Picking a crystal by density from among crystals of space group Pmmn

Which of these 11 crystals of space group Pmmn has a density of 5.338 g/cm³? We accept anything within 0.300 g/cm³ and check candidates one by one with PBEsol calculations in VASP. To guide the choice we have the mean atomic mass for all candidates, as listed here.

| candidate | mean atomic mass (u) |
|---|---|
| Na4SeS | 33.8 |
| InBi | 161.9 |
| PtSi | 111.6 |
| ZrHfSi2 | 81.5 |
| Cu3Ag | 74.6 |
| Al2GaN3 | 27.6 |
| PtRu5 | 116.7 |
| PdSi | 67.3 |
| SnPbH2O | 68.8 |
| NiSi | 43.4 |
| NaBiS2 | 74.0 |

For crystals of space group Pmmn, earlier results suggest that a higher mean atomic mass mostly goes with a higher density. That tells us which candidate to try.

1. The first candidate is PtSi, which gives 12.934 g/cm³.
2. Too high. Al2GaN3, whose mean atomic mass is 27.6 u, is lower in mean atomic mass and gives 5.294 g/cm³.

So this crystal is the one we wanted, and we are done.